The study searches 12 crystals of space group I4/mmm for one with a density of 3.715 g/cm³, within 0.300 g/cm³. We compute the density for one candidate after another, using r2SCAN+SOC in the unnamed plane-wave code.

The known mean atomic mass of all candidates appears in the table below.

<table>
<tr><th>candidate</th><th>mean atomic mass (u)</th></tr>
<tr><td>Tl2BC2</td><td>88.72</td></tr>
<tr><td>Ti3MoC4</td><td>35.95</td></tr>
<tr><td>VRh8</td><td>97.14</td></tr>
<tr><td>TiIn2</td><td>92.50</td></tr>
<tr><td>LaMg2Zn2</td><td>63.66</td></tr>
<tr><td>Nb2W</td><td>123.22</td></tr>
<tr><td>TiW2N3</td><td>76.26</td></tr>
<tr><td>Ag3Pt</td><td>129.67</td></tr>
<tr><td>HfTa2C3</td><td>96.07</td></tr>
<tr><td>Sr2Ti2Sb2OF2</td><td>63.17</td></tr>
<tr><td>TiAl2</td><td>33.94</td></tr>
<tr><td>Cu3Sn</td><td>77.34</td></tr>
</table>

The search draws on earlier results for crystals of space group I4/mmm, in which the density is mostly higher where the mean atomic mass is higher.

HfTa2C3 comes first and gives 13.888 g/cm³. Too high. The next candidate, TiAl2, has a lower mean atomic mass (33.94 u) and yields 3.526 g/cm³. That matches the target of 3.715 g/cm³, and the search stops after two runs.